Which of these 9 crystals of space group Pm comes to a mean nearest-neighbour distance of 2.5551 Å within 0.0200 Å? Candidates are taken one at a time, with rSCAN calculations in VASP.

For guidance, the known mean atomic mass of each candidate:

```
candidate	mean atomic mass (u)
Al5CuPt2	73.6
Nb2SnPb3O9	71.3
ScAlIn2N4	44.7
ScAlGa2N4	33.4
Al5Ni2Cu	39.5
AlGaIn2N4	47.8
Al3Ga3In2N8	39.5
Ti2SnPb3O9	65.3
YGaIn2N4	55.5
```

For crystals of space group Pm, earlier data show a larger mean nearest-neighbour distance mostly accompanying a higher mean atomic mass. That trend informs which candidate comes next. The calculation for ScAlIn2N4, the first candidate, gives 2.0055 Å. The value falls short, so we pick Al5CuPt2, with a higher mean atomic mass of 73.6 u. Result: 2.5433 Å. This crystal meets the target of 2.5551 Å, so no further candidates need checking.